The question now is at which strain along [11-20] under uniaxial stress the minimum direct gap of WMoTe2Se2 (P-6m2) reaches 0.68 eV, to within 0.01 eV. I answer it with LDA calculations in SIESTA. I should add that the structures themselves were relaxed earlier with rev-vdW-DF2, not with the method used for these values. My calculations are limited to the following settings: -2, -1, 0, +1 and +2 %.

I begin at +1 %, which gives 0.64 eV.

That is too low, and a single run does not tell me which way to go, so I try 0 % next. This gives 0.68 eV. This is close enough to the target of 0.68 eV, and the search ends after two runs.